Target density of CaF2 (fluorite): scan over share of Ca replaced by Cd

The aim was to find the share of Ca replaced by Cd at which the density of CaF2 (fluorite) reached 5.275 g/cm³, within 0.100 g/cm³. This was answered with PBE calculations in the unnamed code. No runs were possible between or beyond the listed settings, which were 0, 25, 50, 75 and 100 %.

A first run at 50 % gave 4.565 g/cm³. The result fell short of the target, but a single run gave no direction. A second run at 0 % gave 3.098 g/cm³. From the last two runs, a linear estimate pointed to about 74 %. At 75 %, the nearest setting available, the result was 5.311 g/cm³. This was close enough to 5.275 g/cm³, and the search was closed after three runs.

A record of all runs, in the order in which they were performed, is given below.

```
share replaced (%)  density (g/cm³)
50                            4.565
0                             3.098
75                            5.311
```